Calculations with PBEsol in the unnamed code are used to find, among 15 films with (110) faces that contain ruthenium, one whose work function equals 4.715 eV within 0.030 eV. One candidate is calculated at a time. The table below lists, for each candidate, the mean nearest-neighbour distance obtained in earlier calculations.

```
candidate	crystal structure	film	mean nearest-neighbour distance (Å)
Ru(110)	fcc	12.0 Å	2.5823
Ta2RuW(110)	P4/mmm	6.7 Å	2.6784
Al2RhRu(110)	P4/mmm	8.4 Å	2.5444
Co2Ir7Ru5Si14(110)	–	15 Å, Co at the surface	2.4386
CoNiPtRu(110)	P4mm	3.7 Å	2.4234
Sc3AuRu2(110)	P4/mmm	9.2 Å	2.6855
NiRu(110)	P4/mmm	9.0 Å	2.4947
VRu(110)	CsCl type	8.4 Å	2.5026
IrRuSiGe(110)	P4mm	6.2 Å	2.4691
NbRuO2(110)	–	8 Å, Ru at the surface	2.0195
TiAlRu2(110)	P4/mmm	10.7 Å	2.5700
IrRuSi2(110)	P4/mmm	14.8 Å	2.4624
TiNbPtRu(110)	–	9 Å, Pt at the surface	2.6064
Al6Rh5Ru5Ge4(110)	–	10 Å, Ge at the surface	2.5502
Al5CoRu4(110)	P4/mmm	8.3 Å	2.5223
```

Earlier results for films with (110) faces that contain ruthenium show that those with a larger mean nearest-neighbour distance mostly have a smaller work function. This guides the choice of the next candidate.

The first candidate is CoNiPtRu(110), with a work function of 5.226 eV. The value is above the target. Next comes a crystal with a larger mean nearest-neighbour distance: Sc3AuRu2(110), at 2.6855 Å. Its result is 4.080 eV. A linear estimate from the last two results places the target near a mean nearest-neighbour distance of 2.5403 Å. The closest remaining candidate is Al2RhRu(110), at 2.5444 Å, which yields 4.795 eV. A straight line through the last two results puts the target at a mean nearest-neighbour distance of about 2.5602 Å. Of the remaining candidates, TiAlRu2(110) comes nearest (2.5700 Å) and gives 4.712 eV. As the result falls within the tolerance, this crystal is the one the search was for.